Among 12 crystals of four elements, I looked for one with a longitudinal speed of sound of 3.915 km/s within 0.100 km/s, calculating the longitudinal speed of sound with PBE in the unnamed code for one candidate at a time.

The following table gives the previously calculated volume per atom for each candidate.

| candidate | volume per atom (Å³) |
|---|---|
| In4AsPO10 (P1) | 13.5 |
| KLaSn2O6 (Pmm2) | 13.9 |
| LuSc3Au4Sn4 (P-43m) | 23.4 |
| Be2Al3GaO8 (Pm) | 10.8 |
| Sc2InCuO4 (P-6m2) | 13.9 |
| InBSbP (R3m) | 22.3 |
| CaMg2AsN (C2/m) | 21.7 |
| Na2MnFeF6 (C2/m) | 12.6 |
| Ca2YInTe5 (P2_1) | 32.9 |
| Zn6Te2SeS3 (P31m) | 23.7 |
| TaWMoN3 (R3) | 10.5 |
| Cd6TeSe2S3 (Cm) | 28.8 |

Earlier results for crystals of four elements show that those with a larger volume per atom mostly have a lower longitudinal speed of sound. I used this trend to guide the choice of candidates.

I began with TaWMoN3 and found a longitudinal speed of sound of 6.716 km/s. With the result too high, I selected LuSc3Au4Sn4, which has a larger volume per atom of 23.4 Å³. It yielded 3.964 km/s. This crystal is therefore the one I was looking for.